### A target effective hole mass among crystals that contain aluminium

Which of 10 crystals that contain aluminium has an effective hole mass of 0.66 mₑ, within 0.03 mₑ, is determined by calculating the effective hole mass for one candidate at a time with r2SCAN in GPAW. Before these calculations, the structures were relaxed with PBEsol. Earlier calculations give the minimum direct gap of every candidate, as listed in the following table.

\begin{tabular}{lrr}
\hline
candidate & structure & minimum direct gap (eV) \\
\hline
AlBP2 & P3m1 & 1.57 \\
Sc5AlN6 & Cm & 2.00 \\
Al2GaIn3P6 & P3m1 & 1.24 \\
AlGaS3 & Pmn2\_1 & 1.99 \\
AlBP2 & R3m & 1.79 \\
GaAl3N4 & P-43m & 4.04 \\
Al4AsP3 & Cm & 2.06 \\
Sc2AlN3 & I-4m2 & 2.80 \\
AlGa2Sb3 & I-4m2 & 0.84 \\
GaAlN2 & R3m & 3.36 \\
\hline
\end{tabular}

Earlier results for crystals that contain aluminium show that those with a larger minimum direct gap mostly have a larger effective hole mass. For crystals that contain aluminium, this is used to guide the choice.

1. Calculation of the first candidate, AlGa2Sb3, yields 0.12 mₑ.
2. As the last value lies below the target, Al2GaIn3P6, with a larger minimum direct gap of 1.24 eV, follows. It yields 0.30 mₑ.
3. From a straight line through the two most recent points, a minimum direct gap of about 2.04 eV is expected to meet the target. Among those left, Al4AsP3 (2.06 eV) is nearest, and its result is 0.41 mₑ.
4. A linear estimate from the last two results places the target at a minimum direct gap near 3.92 eV. The closest remaining candidate is GaAl3N4, at 4.04 eV, which yields 0.64 mₑ.

This is the crystal that was looked for. The search is concluded after four runs.